Selecting from crystals that contain arsenic by band gap

To find a crystal among 11 crystals that contain arsenic with a band gap of 1.59 eV, within 0.05 eV, the candidates were calculated one by one with r2SCAN, using VASP 6.6.1. The crystal structures had been relaxed with PBE before these calculations were made.

For all candidates, the mean atomic mass had already been established. It is listed below.

| candidate | mean atomic mass (u) |
|---|---|
| CaCdAsCl (P-6m2) | 65.7 |
| Zr2Co2SbAs (R3m) | 82.8 |
| Ga8As3P5 (Pm) | 58.6 |
| Ga5As3P2 (R3m) | 63.5 |
| Mo2AsP (Pmn2_1) | 74.4 |
| Fe3Pt3SbAs2 (P-62m) | 113.8 |
| TiAlPdAs (Pmn2_1) | 64.0 |
| CdPtAs2 (R3m) | 114.3 |
| Al3GaAs3P (R3m) | 50.8 |
| Ga3In3Sb4AsP (Cm) | 95.5 |
| Ga7Sb3As3P (P1) | 79.2 |

Among crystals that contain arsenic, earlier results had shown that a higher mean atomic mass was mostly accompanied by a smaller band gap. I used this to choose the next candidate.

The first candidate was Mo2AsP, whose band gap came out as 0.00 eV. As the result lay below the target, Al3GaAs3P was taken next for its lower mean atomic mass of 50.8 u, and it gave 1.56 eV. This crystal met the target within the tolerance, which concluded the search after two runs.